This section describes a search among 11 crystals that contain calcium for a formation energy of −0.58 eV/atom, with a tolerance of 0.08 eV/atom. Calculations are performed with PBE in the unnamed code, one candidate at a time. The following table gives the known mean atomic mass of every candidate.

| candidate | structure | mean atomic mass (u) |
|---|---|---|
| CaCdCoAs2 | I-4m2 | 72 |
| Ca2AgOsO6 | Fm-3m | 47 |
| Ca4VPS8 | C2/m | 36 |
| Ca4NbBiS8 | C2/m | 51 |
| Cs4RbCa2As3 | I4/mmm | 92 |
| BaCaMn2O6 | P4/mmm | 38 |
| Ca2HfRuO6 | P4/mmm | 46 |
| CaSO4 | Pmn2_1 | 23 |
| Sr3CaSi8 | R32 | 44 |
| RbCa2AsSe | I-4m2 | 64 |
| CaTi2PbO6 | P4/mmm | 44 |

Among crystals that contain calcium, earlier results show that the formation energy is mostly higher where the mean atomic mass is higher. The candidates are chosen with this in mind.

As the first candidate, Ca4NbBiS8 is calculated, and its formation energy comes out as −1.28 eV/atom. This result is below the target, so a crystal with a higher mean atomic mass is taken next: RbCa2AsSe, whose mean atomic mass is 64 u. It gives −1.05 eV/atom. A linear estimate from the last two results places the target near a mean atomic mass of 91 u. The closest remaining candidate is Cs4RbCa2As3, at 92 u, which yields −0.53 eV/atom. This crystal is therefore accepted as the one looked for, and the search is concluded.